Using UPET at the PET-OMat-S level, we search for the biaxial strain in the (0001) plane that brings the strain normal to the plane of ZnBeTeSe (P3m1) to −0.63 % within 0.06 %. Runs are available at -1.5, -0.75, +0.75 and +1.5 % and at no intermediate values.

The first run, at +0.75 %, gives −0.30 %. At this stage the result is too high. It is known that a crystal that is stretched in a plane usually gets thinner across it. The search therefore moves to +1.5 %, which yields −0.62 %. This lies within the tolerance of the target, so the search ends after two runs.